The aim is to find the pressure at which the band gap of NaNO3 (R-3c) equals 5.155 eV to within 0.006 eV. Calculations were performed with HSE06@PBE in GPAW 26.7.0. All crystal structures were relaxed beforehand with PBE. The computed settings are restricted to 0, 1.5, 3 and 6 GPa.

At 0 GPa, the first calculation yields 5.115 eV.

An end setting was used first and its value is too low. Only one side is left to search, and 3 GPa comes next, with 5.191 eV.

The last two results, connected by a straight line, meet the target at about 1.6 GPa. At 1.5 GPa, the closest available setting, the result is 5.158 eV.

This meets the target within the tolerance, so the search terminates.